## Search among films with (010) faces for a given electron affinity

Using HSE06@PBE in GPAW 26.7.0, the electron affinity is calculated for candidates from 8 films with (010) faces in turn until one lies within 0.1 eV of 3.3 eV. Geometries come from a prior relaxation with PBE. For each candidate, the band gap from earlier calculations is given below.

| candidate | crystal structure | film | band gap (eV) |
|---|---|---|---|
| GaAl3N4(010) | Cm | 4.7 Å | 2.971 |
| AlGa3As2P2(010) | Cm | 8.0 Å | 1.861 |
| LaSeBr(010) | Pnma | 9.0 Å | 3.380 |
| Li2PdO2(010) | Immm | 5.7 Å | 2.907 |
| AlGaTlP3(010) | Imm2 | 4.0 Å | 2.078 |
| Ga2Se3(010) | Cc | 18.0 Å | 2.015 |
| GaAlP2(010) | Pmc2_1 | 6.7 Å | 2.362 |
| Ga6As5P(010) | Cm | 12.1 Å | 1.608 |

The candidates are films with (010) faces. For such films with (010) faces, earlier results link a larger band gap with a smaller electron affinity in most cases. The choice relies on this link.

The search starts with GaAlP2(010), which gives 3.7 eV. The result is too high, so the next candidate has a larger band gap: GaAl3N4(010), at 2.971 eV. It gives 3.3 eV. This crystal meets the target, which ends the search.